For Ba2TiSnO6 (Fm-3m), we search for the biaxial strain in the (001) plane that gives a density of 6.75 g/cm³ within 0.01 g/cm³, calculating each setting with AM05 in SIESTA 5.4.2. Keep in mind that calculations are available only at -2.25, -1.5, -0.75 and 0 %, so the answer has to be one of these settings.

The calculation at -2.25 % comes out at 6.81 g/cm³.

So far the result is too high. Recall that stretching a crystal usually lowers its density. Following that, we try -1.5 % next and obtain 6.75 g/cm³. This meets the target of 6.75 g/cm³ within the tolerance, so no further runs are needed.